Search over the biaxial strain in the (001) plane for a desired strain normal to the plane of Ta5Si3 (I4/mcm)

For Ta5Si3 (I4/mcm), the aim is a strain normal to the plane of -0.6 % within 0.1 %. The biaxial strain in the (001) plane is varied, and each setting is calculated with SevenNet-l3i5 in SevenNet 0.13.0. We were able to run the calculations at -1, -0.5, +0.5 and +1 %, and at no other settings.

We begin at -1 %, which yields 1.2 %.
Because a crystal that is stretched in a plane usually gets thinner across it, a result that is too high tells us which side of the range to try next. We therefore choose +0.5 % and obtain -0.6 %.
This is within the tolerance of the target, so the search ends here.